The question is which of 11 crystals that contain phosphorus has a density of states near the Fermi level of 0.17 states/eV per atom, within 0.04 states/eV per atom. The density of states near the Fermi level is calculated for one candidate at a time with WC in PySCF. Before these calculations, the structures had been relaxed with a different method, PBEsol. Each candidate's mean atomic mass is known beforehand and shown below.

```
candidate    structure  mean atomic mass (u)
MoP        zinc blende                 63.46
Mo2AsP           P-6m2                 74.45
InP             I4/mcm                 72.90
Ta2AsP           P-6m2                116.95
MoP          NiAs type                 63.46
Ba2P              R-3m                101.88
Nb2AsP           P-6m2                 72.93
MoP          rock salt                 63.46
MoP            WC type                 63.46
GdP          rock salt                 94.11
MoP           P6_3/mmc                 63.46
```

To choose the next candidate, it helps that for crystals that contain phosphorus a higher mean atomic mass has mostly gone with a lower density of states near the Fermi level in earlier results. I started with MoP (rock salt), whose density of states near the Fermi level comes out as 1.18 states/eV per atom. Too high, so the next choice is Ta2AsP, whose mean atomic mass is higher at 116.95 u. The result is 0.15 states/eV per atom. That is within tolerance, so this crystal is the answer to the search.